Among 10 crystals of space group Cm that contain phosphorus, one with a formation energy of −0.3547 eV/atom within 0.0100 eV/atom is sought. The calculations use PET-MAD-S 1.6 in UPET, one candidate at a time. The table gives the known mean atomic mass of every candidate.

| candidate | mean atomic mass (u) |
|---|---|
| Sc3GaP4 | 41.1 |
| Mo2As3P | 74.6 |
| AlBPN | 20.7 |
| Ag10P2S8ICl3 | 67.9 |
| Ga5AsPN3 | 49.7 |
| AlIn5As2P4 | 72.9 |
| Al5Sb2As2P | 55.9 |
| In4Sb3P | 106.9 |
| Ga4SbAsP2 | 67.2 |
| Al2AsP | 40.0 |

In earlier results for crystals of space group Cm that contain phosphorus, mean atomic mass and formation energy mostly rise together: a higher mean atomic mass goes with a higher formation energy. This guides the choice. The search begins with Sc3GaP4, which gives −0.9519 eV/atom. The value lies below the target. A candidate with a higher mean atomic mass is needed. In4Sb3P, at 106.9 u, gives −0.2411 eV/atom. Too high. Next is Mo2As3P, whose mean atomic mass of 74.6 u is lower, with a result of −0.3540 eV/atom. Being within the tolerance, this crystal concludes the search.